This section finds the biaxial strain in the (001) plane giving ZrHf2TiO8 (P-42m) a strain normal to the plane of 1.71 %, within 0.20 %, using PW91 calculations in SIESTA 5.4.2. The data set contains runs at -2.4, -1.2, +1.2 and +2.4 % and at no other settings.

The first run, at −2.4 %, gives 2.26 %. The current value is too high. Since a crystal that is stretched in a plane usually gets thinner across it, the next setting is −1.2 %, which gives 1.11 %. No setting reaches the target. −2.4 % and −1.2 % are neighbouring settings whose results bracket 1.71 %, but neither lies within the tolerance. The closest is −2.4 %, with 2.26 %. Linear interpolation between the two results reaches 1.71 % at about −1.8 %.